### Finding the strain along [1-100] under uniaxial stress that gives AlBAs2 (R3m) a target minimum direct gap

Which strain along [1-100] under uniaxial stress gives AlBAs2 (R3m) a minimum direct gap of 0.56 eV, to within 0.02 eV? Runs with PBEsol in SIESTA 5.4.2 settle the question. The crystal structures were relaxed with PBE before these calculations. For this task, you pick your runs from 0, +1.2, +2.4 and +3.6 % and from nothing else.

At +2.4 %, the first calculation yields 0.36 eV. The value is below the target. A single run gives no direction, so you try 0 % next and get 0.57 eV. With this result the search is complete.